This search concerns ZnCdP2S6 (C2). We want the biaxial strain in the (001) plane at which its density is 3.420 g/cm³, within 0.010 g/cm³. All runs use PET-OMat-S+D3(BJ) in UPET 0.3.1. The available settings are -2, -1, 0, +1 and +2 %. No other values can be used.

At +2 %, the first run gives 3.370 g/cm³. So far the result is too low. We use a known fact here: stretching a crystal usually lowers its density. This points to 0 %, which gives 3.475 g/cm³.

From the last two runs, a straight line points to about +1.0 %. We use +1 %, the nearest available setting. The result is 3.421 g/cm³. That meets the target of 3.420 g/cm³. No more runs are needed.